Our goal: tune the biaxial strain in the (10-10) plane until the in-plane stress of ScTlS2 (P6_3/mmc) comes to -2.5 GPa, to within 0.2 GPa. Each run is an r2SCAN calculation done in the unnamed code. Keep in mind that runs are possible only at -2, -1, +1 and +2 %, and at no other setting.

A first run at -1 % gives -1.2 GPa.
The value so far is too high. We know that more stretching needs more tensile stress, so the next setting should be on the side this points to. That is -2 %, and it gives -2.5 GPa.
This is close enough to -2.5 GPa, and we can stop after two runs.